At which biaxial strain in the (010) plane does the in-plane stress of MnSiN2 (Pna2_1) reach −1.46 GPa, within 0.30 GPa? I answer this with r2SCAN calculations in VASP. I can only run the calculations at -1, -0.5, +0.5 and +1 %, so the answer must be picked from these settings.

At +0.5 %, the first result is 1.64 GPa.

The value so far is too high. Since more stretching needs more tensile stress, I know which side to search on, and I try −0.5 % next. It gives −1.61 GPa.

This meets the target of −1.46 GPa within the tolerance, and the search stops.